Which of 10 crystals of space group P-3m1 has a Young's modulus of 116 GPa, within 7 GPa? To find out, I calculated the Young's modulus of the candidates one at a time with PET-OMAD-S in UPET. Earlier calculations provide the mean nearest-neighbour distance for all of the candidates, which I list here.

```
candidate	mean nearest-neighbour distance (Å)
Ti3Mo3P4C2	2.3394
Y3Mg2Zn	3.1502
Al3Co2Rh	2.4546
Y4AlGaN6	2.2915
Ti2Nb4C3	2.1496
Sc3AuRh2	2.7633
CaMg2SbAs	2.8107
InCu2Au	2.6708
Al3AsP2	2.5231
Si3C	2.0189
```

In earlier results for crystals of space group P-3m1, the mean nearest-neighbour distances and Young's moduli mostly move in opposite directions, a larger mean nearest-neighbour distance going with a lower Young's modulus. I used this when choosing among the candidates.

The search began with Al3Co2Rh, which gave 251 GPa. As the value was too high, I moved to Y3Mg2Zn, whose mean nearest-neighbour distance of 3.1502 Å is larger. It gave 61 GPa. Since this falls short of the target, I turned to a crystal with a smaller mean nearest-neighbour distance, namely CaMg2SbAs (2.8107 Å), and obtained 74 GPa. To bring the value up, the next crystal needed a smaller mean nearest-neighbour distance. I took Al3AsP2, with 2.5231 Å, and the result was 119 GPa. The search can stop here, as this crystal matches the target value, 116 GPa.